Which of the crystals that contain bismuth meets a set effective electron mass

Using VASP 6.6.1 with PBEsol, we calculate the effective electron mass of 10 crystals that contain bismuth one at a time, until one reaches 0.96 mₑ within 0.02 mₑ.

Known values of the band gap, taken from earlier calculations, are given for all candidates in the table.

```
candidate           band gap (eV)
InBiO3 (C2/m)                1.59
LuYBi2O6 (P3m1)              2.13
GaBiO3 (R-3)                 2.90
AlGaBi2O6 (P-6m2)            1.28
BiSbS3 (Cc)                  0.46
Ca2Pb2BiSbS (I4mm)           0.62
NaLi2Bi3S6 (C2/m)            1.34
ScBi3O6 (P3m1)               1.46
NaHf2BiO6 (P4/mmm)           1.98
B6Bi (R-3m)                  0.76
```

The choice is guided by earlier results for crystals that contain bismuth: where the band gap is larger, the effective electron mass is mostly larger as well.

For ScBi3O6, the first candidate, the result is 0.62 mₑ. With the result too low, we turn to GaBiO3, which has a larger band gap (2.90 eV). Result: 0.96 mₑ. The search is therefore over: this crystal meets 0.96 mₑ.